Reaching a target volume per atom in TiAlIrRu (P4mm) by varying the strain along [110] under uniaxial stress

The question addressed by these PBEsol calculations in VASP 6.6.1 is at which strain along [110] under uniaxial stress the volume per atom of TiAlIrRu (P4mm) equals 13.73 Å³, within a tolerance of 0.01 Å³. Runs can be performed at -1, 0, +1 and +2 %, and at no settings in between.

A first calculation at +2 % returns 13.94 Å³.
At this point the result is too high. It is known that stretching a crystal usually gives it more volume. This points the search toward 0 %, where the value is 13.80 Å³.
According to a straight line through the previous two runs, the target lies at about -1.0 %. At -1 %, the setting closest to this, the calculation gives 13.73 Å³.
That value is close enough to the target of 13.73 Å³, and no further runs are needed.